Here the question is which of 11 crystals that contain selenium gives a density of 3.84 g/cm³. A deviation of 0.20 g/cm³ is allowed. The density is calculated candidate by candidate, using PBE in VASP 6.6.1. For each candidate, the mean atomic mass is known in advance. It is shown below.

| candidate | structure | mean atomic mass (u) |
|---|---|---|
| GdSeO | P4/nmm | 84 |
| Be3Se4 | P6_3/m | 49 |
| TiPdSe4 | I4/mmm | 78 |
| OsSe4 | P6/mmm | 101 |
| Sc2Si3Se | P-3m1 | 42 |
| Zr2TeSe | P-6m2 | 97 |
| ZrIn2Se3 | P4/mmm | 93 |
| IrSe4 | Cmmm | 102 |
| ZnBe3Se4 | Amm2 | 51 |
| PbSe | NiAs type | 143 |
| GaBiSe4 | P4/mmm | 99 |

Earlier results cover crystals that contain selenium. In them, the density is mostly higher where the mean atomic mass is higher. This helps decide which candidate to try. First comes GdSeO. Its result is 7.08 g/cm³. This lies above the target. A lower mean atomic mass should help. Sc2Si3Se is taken next, with a mean atomic mass of 42 u. The result is 3.39 g/cm³. Draw a straight line through the last two results. It reaches the target near a mean atomic mass of 47 u. The closest remaining candidate is Be3Se4, with 49 u. Its result is 3.81 g/cm³. That is close enough to 3.84 g/cm³. So this crystal is the answer. It took three runs.